At what strain along [0001] under uniaxial stress does V2CN (P-3m1) reach a transverse strain of 0.3 %, within 0.1 %? I worked it out with PBEsol calculations in VASP. For this I'm restricted to runs at -2, -1, +1 and +2 %.

I started at +1 % and got −0.3 %.

The result so far is too low, and a crystal that is stretched in one direction usually shrinks across it. That points to −1 %, and the run there gave 0.3 %.

That is within the tolerance, so I stopped there.